**Finding the share of Sb replaced by As that gives Sn2Sb2Te4S (P-3m1) a target volume per atom**

This workflow looks for the share of Sb replaced by As that brings the volume per atom of Sn2Sb2Te4S (P-3m1) to 28.9 Å³, with a tolerance of 0.1 Å³. The calculations use rev-vdW-DF2 in VASP. No run can be made at settings other than 0, 25, 50, 75 and 100 %.

A first run is made at 25 %. It gives 30.1 Å³. The value so far is too high, but one run gives no direction. A second run at 75 % gives 28.9 Å³. With this result inside the tolerance, the workflow stops, having used two runs in total.